Runs with r2SCAN in VASP were used to locate the biaxial strain in the (001) plane at which the effective hole mass of Zr3HfO8 (P1) equals 1.79 mₑ to within 0.01 mₑ. Runs are restricted to the following settings: -0.75, 0, +0.75 and +1.5 %.

The first run, at 0 %, gives 1.90 mₑ. Too high, and one result says nothing about the direction. The next run, at +0.75 %, gives 1.85 mₑ.

The straight line through the two most recent points crosses the target at about +1.65 %. Running at +1.5 %, the nearest option, gives 1.79 mₑ. The value is acceptably close to 1.79 mₑ, so no further runs are needed.